The question here is at which pressure the minimum direct gap of Ta3VO10 (Pm) reaches 1.747 eV, within 0.010 eV. We answer it with LDA calculations in GPAW. The available settings are limited to 0, 3, 6 and 12 GPa.

The first calculation is done at 6 GPa. It comes out at 1.802 eV. Too high so far. To see which way the value moves, we make a second run at 3 GPa, which gives 1.747 eV. The result is close enough to the target, so we are done after two runs.